Setting the effective electron mass of Al2InN3 (Cmc2_1) by means of share of Al replaced by Ga

The target is an effective electron mass of 0.22 mₑ for Al2InN3 (Cmc2_1), with a tolerance of 0.01 mₑ. The setting varied is the share of Al replaced by Ga. Each run uses PBE in CP2K. These calculations start from structures relaxed with PBEsol. Calculations are available only at 0, 25, 50, 75 and 100 %.

The search starts at 50 %. The result is 0.19 mₑ. The value so far is below the target. The direction of change is not yet known. A second run at 0 % gives 0.26 mₑ. A linear estimate from the last two runs puts the target near 29 %. The closest setting that can be used is 25 %. The run there gives 0.22 mₑ. This value is close enough to the target. The search is complete.